Which of the crystals of space group I4/mmm has the desired density?

Calculations with AM05 in Quantum ESPRESSO 7.5 are used to identify which of 10 crystals of space group I4/mmm reaches a density of 4.8 g/cm³, within 0.3 g/cm³. The candidates are treated one at a time.

Each candidate's mean atomic mass is known from the outset and appears in the table below.

| candidate | mean atomic mass (u) |
|---|---|
| CaCu2S2 | 46.3 |
| Y2MgO4 | 38.0 |
| Cu2PbS2 | 79.7 |
| Sc2SeO2 | 40.2 |
| CaC2 | 21.4 |
| Au | 197.0 |
| Ni | 58.7 |
| In | 114.8 |
| La2MgO4 | 52.3 |
| Pd | 106.4 |

Earlier results for crystals of space group I4/mmm show that those with a higher mean atomic mass mostly also have a higher density, and this guides the choice among the candidates. The search starts with Au, which gives 19.1 g/cm³. The result exceeds the target, and the search turns to a lower mean atomic mass. The choice is Sc2SeO2, at 40.2 u, which yields 4.6 g/cm³. That matches the target of 4.8 g/cm³, so this crystal is the one being looked for.